## Searching crystals of space group Pm for a chosen density

A density of 4.5 g/cm³, within 0.2 g/cm³, is wanted from one of 8 crystals of space group Pm. Calculations with PET-OMat-S in UPET test the candidates one after another. We already have the mean atomic mass for all candidates. The table lists it.

<table>
<tr><th>candidate</th><th>mean atomic mass (u)</th></tr>
<tr><td>ZnCd2HgSe2S2</td><td>89.11</td></tr>
<tr><td>Co3Mo3Si2GeSn</td><td>71.22</td></tr>
<tr><td>ZnAl6SiN8</td><td>22.96</td></tr>
<tr><td>GaIn2SbAsP</td><td>87.84</td></tr>
<tr><td>Fe5Ni4Pt3</td><td>91.60</td></tr>
<tr><td>Mg3CdO4</td><td>31.17</td></tr>
<tr><td>ScAl2InN4</td><td>33.72</td></tr>
<tr><td>Si3GePb2N8</td><td>48.81</td></tr>
</table>

Among crystals of space group Pm, those with a higher mean atomic mass mostly have a higher density, according to earlier results. The search follows this.

The first candidate is GaIn2SbAsP. Its density comes out as 5.1 g/cm³. We need to come down, so we choose Co3Mo3Si2GeSn, whose mean atomic mass is lower, at 71.22 u. This gives 8.0 g/cm³. With Co3Mo3Si2GeSn, the value moved away from the target. So the mean atomic mass does not settle the result by itself. We keep searching. We need to come down, so we choose ScAl2InN4, whose mean atomic mass is lower, at 33.72 u. This gives 4.4 g/cm³. This is the crystal we looked for.